We look for the biaxial strain in the (0001) plane that brings the volume per atom of HfTiC2 (R-3m) to 11.031 Å³, allowing a deviation of 0.020 Å³. Each run uses PET-OMat-S in UPET 0.3.1. The available settings are -2.25, -1.5, -0.75 and 0 %, and no other values can be run.

A first run is made at 0 %, and it gives 11.393 Å³. It is known that stretching a crystal usually gives it more volume. Since the value so far is too high, this points the search toward -0.75 %, and that setting gives 11.278 Å³. A linear estimate based on the last two runs gives about -2.36 %. Running at the nearest setting, -2.25 %, yields 11.044 Å³. At -2.25 %, the value is 11.044 Å³, which meets the target of 11.031 Å³. The search took three runs.

Every calculation mentioned above appears in the table below, listed in the order it was run.

```
strain (%)  volume per atom (Å³)
0                         11.393
-0.75                     11.278
-2.25                     11.044
```